**The band gap of crystals of space group P1: a search for a target value**

The question is this. Which of 12 crystals of space group P1 has a band gap of 1.388 eV, within 0.100 eV? The band gap is calculated for one candidate at a time, with LDA in CP2K. The crystal structures had been relaxed beforehand with PBEsol. The table gives the mean atomic mass of each candidate. These values are known in advance.

| candidate | mean atomic mass (u) |
|---|---|
| Ge2SnTe2Se | 100 |
| TiSi2GeN4O2 | 26 |
| Al2GaInN4 | 37 |
| InCuSeS | 72 |
| Ge6Se7S5 | 64 |
| ScAlGa2O6 | 31 |
| Ge2SeS3 | 53 |
| Ge2PbTe2Se | 114 |
| In4Cu4Te3SeS4 | 81 |
| Ge2Se3S | 69 |
| SiGe2SnO8 | 35 |
| In4Cu4TeSe3S4 | 75 |

Earlier results suggest a rule that holds for crystals of space group P1. Where the mean atomic mass is higher, the band gap is mostly smaller. We follow this rule in choosing candidates.

A first calculation, for InCuSeS, gives a band gap of 0.000 eV. This is too low. The next candidate should have a lower mean atomic mass. We take Al2GaInN4, with a mean atomic mass of 37 u. It gives 1.727 eV. The result lies above the target. We therefore turn to a crystal with a higher mean atomic mass: Ge6Se7S5, at 64 u. Its value is 1.550 eV. The value is too high. A higher mean atomic mass is called for, so Ge2Se3S comes next (69 u). The result is 1.390 eV. The result matches the target of 1.388 eV. This crystal is the one sought.